### Tuning InSb3Te3Se3 (single layer) to a wanted band gap by varying the share of Te replaced by S

At what share of Te replaced by S does InSb3Te3Se3 (single layer) reach a band gap of 1.214 eV, to within 0.010 eV? Calculations with LAK in VASP can settle this. Before these calculations, the structures had been relaxed with a different method, PBEsol. The choice is limited to 0, 16.7, 66.7, 83.3 and 100 %, so any answer has to be one of those.

I started at 16.7 %, which gives 0.743 eV.

Too low, but a single run doesn't show the trend. A second run at 66.7 % gives 0.995 eV.

The direction was right, but the change was too small. Going further, to 83.3 %, gives 1.186 eV.

The last step helped but fell short, so the next run goes further, to 100 %. The result is 1.217 eV.

The result is within the tolerance around the target, which ends the search after four runs.

For exactly 1.214 eV, interpolation between the runs gives about 98.4 %.